**Share of C replaced by Ge and the lattice parameter a of SiC (zinc blende)**

The question addressed here is at which share of C replaced by Ge the lattice parameter a of SiC (zinc blende) comes to 5.461 Å, allowing a deviation of 0.060 Å. Calculations with PBE, run in VASP 6.6.1, are used to answer it. Because runs are possible only at 0, 25, 75 and 100 %, any setting outside this list lies beyond what the data set can address.

Starting at 0 %, the value obtained is 4.379 Å. The search began at one end of the settings, where the result turned out too low. Only one direction was left open after that, and the following run, at 75 %, gave 5.284 Å.

According to a linear estimate based on the last two runs, the target is reached at about 90 %. The nearest available setting is 100 %, where the result is 5.597 Å. Between the neighbouring settings 75 % and 100 % the result passes the target of 5.461 Å, but neither of them lands within the tolerance, and no setting satisfies the search. The nearest result belongs to 100 %, with 5.597 Å. Interpolating linearly between the two gives an estimate of about 89 %.

The runs described above are summarised in the table that follows, listed in the order in which they were run.

| share replaced (%) | a (Å) |
|---|---|
| 0 | 4.379 |
| 75 | 5.284 |
| 100 | 5.597 |